This part of the data set looks for a crystal among 16 crystals of two elements whose elastic constant C33 is 350 GPa, to within 10 GPa. Candidates are calculated one after the other with PET-MAD-S 1.6 in UPET. Values of the volume per atom for all candidates, taken from earlier calculations, appear in the following table.

\begin{tabular}{lrr}
\hline
candidate & structure & volume per atom (Å³) \\
\hline
AlMo3 & P4/mmm & 15.271 \\
Nb3Te4 & P6\_3/m & 26.511 \\
Al3In & I4/mmm & 18.253 \\
Ge3Sb4 & P6\_3/m & 34.023 \\
Si9Ge5 & R3m & 21.030 \\
Ta3W4 & R3 & 16.729 \\
Zn2C & P4\_2/mnm & 12.360 \\
NbGe2 & P6\_222 & 16.135 \\
TaP & WC type & 15.709 \\
Cu3Pt2 & R-3m & 13.316 \\
Ti2Ta & P3m1 & 17.391 \\
Pd2Pb3 & P-3m1 & 24.017 \\
Zr5Bi4 & P6\_3/mcm & 23.921 \\
TaIr2 & P6\_422 & 15.661 \\
CdTe & P3\_121 & 31.373 \\
CdPd2 & P6\_3/mmc & 17.145 \\
\hline
\end{tabular}

Among crystals of two elements, earlier results indicate that a larger volume per atom mostly goes with a lower elastic constant C33, so the search was steered by the volume per atom of each candidate.

1. The search starts with TaIr2, whose elastic constant C33 comes out at 490 GPa.
2. Being above the target, this calls for a larger volume per atom. The next candidate is therefore Zr5Bi4, whose volume per atom of 23.921 Å³ leads to 160 GPa.
3. According to a linear estimate based on the last two results, a volume per atom of about 19.165 Å³ should meet the target. Of the remaining candidates, Al3In lies closest at 18.253 Å³, and the calculation returns 92 GPa.
4. Contrary to the rule of thumb, Al3In took the value further from the target. The volume per atom evidently does not decide the outcome by itself, and the search goes on. Since the value lies below the target, the search moves to a smaller volume per atom and takes TaP (15.709 Å³), which yields 367 GPa.
5. Drawing a straight line through the two most recent results places the target near a volume per atom of 15.866 Å³. The nearest remaining candidate is NbGe2 (16.135 Å³), which yields 348 GPa.

This crystal is the one that was looked for, and the search stopped here.